The question addressed here is which of 12 crystals of space group Amm2 has a transverse speed of sound of 2.693 km/s, within 0.100 km/s. The transverse speed of sound is calculated for one candidate at a time with SevenNet-l3i5 in SevenNet.

The volumes per atom of the candidates are known from previous calculations and are given below.

| candidate | volume per atom (Å³) |
|---|---|
| Co5Ir | 11.6 |
| CoNiB2 | 7.9 |
| Cd4Te2SeS | 32.0 |
| Al2In2As3P | 25.7 |
| Cu4AgAu3Sn4 | 18.8 |
| Zn3GaNi3Sb | 14.1 |
| Ti2SO3 | 12.5 |
| B4BiP3 | 13.7 |
| B4AsP3 | 12.3 |
| Sr4InAuN2 | 25.4 |
| B4SbP3 | 13.2 |
| CaZn3O4 | 14.3 |

Earlier results for crystals of space group Amm2 show that those with a larger volume per atom mostly have a lower transverse speed of sound, and this tendency guides the choice of candidates.

For CaZn3O4, the first candidate, the transverse speed of sound is found to be 2.253 km/s. As the result is too low, Co5Ir is chosen next, its volume per atom of 11.6 Å³ being smaller. It produces 2.692 km/s. This crystal is therefore the one sought, and the search concludes.